Matching a wanted Young's modulus within crystals that contain lead

Among 11 crystals that contain lead, one with a Young's modulus of 51 GPa, within 2 GPa, is sought. Candidates are calculated one at a time with PBEsol in the unnamed code. Earlier calculations give the following values of volume per atom for the candidates:

| candidate | structure | volume per atom (Å³) |
|---|---|---|
| ThPb | R-3m | 29.089 |
| WPbS4 | I4_1/a | 24.511 |
| Cu2PbS2 | I4/mmm | 17.257 |
| LiPbBO4 | I-4 | 11.685 |
| Ca3PbF8 | Pm-3m | 14.246 |
| Ca3La3Pb2 | R-3m | 31.353 |
| Pb3SeS2 | Immm | 26.609 |
| ScTaPb2O6 | P2_1/c | 13.185 |
| SiPb | NiAs type | 24.273 |
| HfTiPb2N4 | Pmc2_1 | 16.658 |
| Na2PbO2 | P2_12_12_1 | 16.683 |

In earlier results for crystals that contain lead, the Young's modulus is mostly lower where the volume per atom is larger. Candidates are chosen accordingly.

First candidate: Cu2PbS2, giving 73 GPa. Since the value is too high, the search moves to a larger volume per atom: WPbS4 (24.511 Å³), giving 32 GPa. Too low. Next is SiPb, whose volume per atom is smaller at 24.273 Å³, giving 50 GPa. The result is within the tolerance, and this crystal is the one sought.